For YB2 (P6/mmm), I look for the share of Y replaced by Lu at which the bulk modulus comes to 172.8 GPa, within 0.8 GPa, using PBEsol in VASP. The available runs cover 0, 33.3, 66.7 and 100 %, with nothing in between.

At 33.3 %, the first run comes out at 177.2 GPa.

That is too high, and one run does not tell me which way to go, so I make a second run at 0 %. It gives 172.9 GPa.

This lies within the tolerance, so I stop the search.